## Target volume per atom for TiZnO3 (R-3): search over the biaxial strain in the (0001) plane

At which biaxial strain in the (0001) plane does the volume per atom of TiZnO3 (R-3) reach 10.84 Å³, within 0.02 Å³? We answer this with PET-OMat-S calculations in UPET. The choice of setting is limited to -1.2, 0, +1.2 and +2.4 %.

The search begins at +2.4 %, which gives 11.01 Å³. The value so far is too high. Since stretching a crystal usually gives it more volume, the next setting is 0 %. It gives 10.70 Å³. Drawing a straight line through the last two results gives about +1.1 %. At +1.2 %, the nearest setting, the result is 10.85 Å³. This lies within the tolerance. The search stops here, after three runs.